### TiSi (Pnma): adjusting the share of Ti replaced by Ta to obtain a set lattice parameter a

I wanted to know at which share of Ti replaced by Ta the lattice parameter a of TiSi (Pnma) would come to 6.531 Å, within 0.001 Å. This was worked out with PBE calculations in the unnamed plane-wave code. The only settings at which runs could be carried out were 0, 6.25, 12.5 and 25 %.

The first setting tried was 6.25 %, and the result was 6.528 Å. The value was below the target. Since one run could not show the direction, a second run was made at 12.5 %, which gave 6.521 Å.

The last step had moved the result away from the target, so the search turned to the other side. The run at 0 % gave 6.531 Å. This was within the tolerance of the target, so the search ended.